At which biaxial strain in the (11-20) plane does the density of states near the Fermi level of PtRu (WC type) reach 1.46 states/eV per atom, within 0.01 states/eV per atom? We answered this with calculations using WC in FLEUR. We took structures that had already been relaxed with r2SCAN. Calculations are available only at -3, -1.5, 0, +1.5 and +3 %, so the answer is limited to these settings.

At 0 %, the starting point, the result is 1.39 states/eV per atom. This is too low, and since one run does not show which way to go, we made a second run at −3 %, which gives 1.27 states/eV per atom. By a linear estimate from the last two results the target lies near +1.8 %, so the next run was at +1.5 %, the closest available, giving 1.46 states/eV per atom. This lies within the tolerance around the target of 1.46 states/eV per atom, so the search ends after three runs.